The target is a band gap of 3.83 eV for AlBN2 (P3m1), within 0.01 eV. I varied the pressure and calculated each setting with PBE in VASP 6.6.1. The runs are limited to 0, 5, 10 and 20 GPa.

At 0 GPa, the first result is 3.99 eV.

My first run sat at the very end of the available settings. Its value came out too high. So the search can only move in one direction. I ran 5 GPa next. The result is 3.97 eV.

The last step helped, but not enough. 10 GPa, further along, gives 3.93 eV.

A linear estimate through the last two runs points to about 22.5 GPa. 20 GPa is the nearest setting available, and it gives 3.83 eV.

This hits the target: 20 GPa gives 3.83 eV.